# The minimum direct gap of KTaO3 (cubic perovskite) as a function of strain along [110] under uniaxial stress

The aim is to find the strain along [110] under uniaxial stress that brings the minimum direct gap of KTaO3 (cubic perovskite) to 2.604 eV, to within 0.005 eV. Calculations use LDA in SIESTA. The available settings are 0, +0.5, +1 and +1.5 %, and runs are limited to these.

A first run at 0 % returns 2.697 eV. Because the first run already sat at one end of the range and came out too high, the search can only move to one side. With +0.5 %, the result is 2.668 eV. From a straight line through the two latest results, the target should lie near +1.60 %. The closest setting, +1.5 %, gives 2.602 eV. Since this falls within the tolerance, no further run is needed.